Here is how I searched 13 crystals that contain tantalum for a minimum direct gap of 2.7 eV, to within 0.1 eV. Each candidate was calculated separately with LDA (VWN) in FLEUR MaX-R8.1. The structures themselves come from an earlier relaxation with PBEsol.

The table below gives the mean atomic mass of each candidate, known before the search.

| candidate | mean atomic mass (u) |
|---|---|
| TaNbN2 (Imm2) | 75.47 |
| Sr2TaGaO6 (I4/m) | 52.19 |
| LaTaO4 (P-4m2) | 63.98 |
| TaCoSn (half-Heusler) | 119.53 |
| Ta2Cd2O7 (Fd-3m) | 63.52 |
| ScTaO4 (P-4m2) | 48.32 |
| YTaO4 (P-4m2) | 55.64 |
| Ta2Hg2O7 (Fd-3m) | 79.55 |
| TaInO4 (P2/c) | 59.96 |
| NaTaN2 (R-3m) | 57.99 |
| Ta2O5 (Cmmm) | 63.13 |
| Ta2O5 (I4/mmm) | 63.13 |
| LiTaS2 (P6_3/mmc) | 63.00 |

The choice was guided by earlier results on crystals that contain tantalum: those with a higher mean atomic mass mostly have a smaller minimum direct gap. For TaNbN2, my first calculation, I got 0.6 eV. That was too low. I tried Sr2TaGaO6 next, with a mean atomic mass of 52.19 u, which is lower, and found 4.1 eV. The last two points, on a straight line, suggest a mean atomic mass of about 61.50 u. Among those left, LiTaS2 is nearest with 63.00 u. It came out at 1.7 eV. A straight line through the last two results puts the target at a mean atomic mass of about 58.50 u. Of the crystals left, NaTaN2 comes nearest (57.99 u), and it gave 1.8 eV. As the last result was too low, the search moved to a lower mean atomic mass and took YTaO4 (55.64 u), giving 2.8 eV. That makes this the crystal I was after, matching 2.7 eV closely enough.